For Al4AsP3 (R3m), the lattice parameter a should be 3.945 Å, within 0.002 Å. Which share of As replaced by Sb gives this? GFN1-xTB calculations in tblite 0.8.0 are used to find out. We can run the calculation at 0, 33.3, 66.7 and 100 % only.

The calculation at 100 % comes first. It gives 3.966 Å.

The first run sat at an end of the range. Its value was too high. So only the settings on one side are left. We try 66.7 % next and get 3.956 Å.

A linear estimate from the last two runs gives about 30 %. The closest setting we can use is 33.3 %. The result is 3.945 Å.

This meets the target 3.945 Å. No further runs are needed.